Screening crystals that contain zirconium for a target density of states near the Fermi level

Question: which of 11 crystals that contain zirconium has a density of states near the Fermi level of 0.305 states/eV per atom, within 0.020 states/eV per atom? The density of states near the Fermi level is calculated for one candidate at a time with PW91 in Quantum ESPRESSO 7.5. Before these calculations, each structure was relaxed with PBE. Candidates with their known mean atomic mass:

| candidate | structure | mean atomic mass (u) |
|---|---|---|
| ZrInCuBi | P4/nmm | 119.6 |
| ZrPd5 | F-43m | 103.9 |
| Zr2CN | R-3m | 52.1 |
| Zr3NbC4 | R-3m | 51.8 |
| Zr2Hf2NbN5 | I4/mmm | 70.2 |
| Zr2HfN3 | I4/mmm | 67.2 |
| ZrCu6Mo | Pmm2 | 71.1 |
| ZrIr3 | Cu3Au type | 167.0 |
| ZrHfTaNb2N5 | Imm2 | 70.7 |
| ZrCu6W | Pmm2 | 82.0 |
| ZrHfNb2WN5 | Imm2 | 70.9 |

The choice of candidate relies on earlier results for crystals that contain zirconium, in which a higher mean atomic mass mostly came with a higher density of states near the Fermi level.

First candidate: Zr3NbC4, with a density of states near the Fermi level of 0.273 states/eV per atom. A higher mean atomic mass should raise the result. Candidate Zr2CN (52.1 u) gives 0.261 states/eV per atom. Zr2CN does not follow the rule of thumb: its result is further from the target. Other factors besides the mean atomic mass play a part. Being below the target, this result points to a crystal with a higher mean atomic mass. Zr2HfN3, whose mean atomic mass is 67.2 u, gives 0.318 states/eV per atom. This crystal meets the target within tolerance, found after three runs. End of search.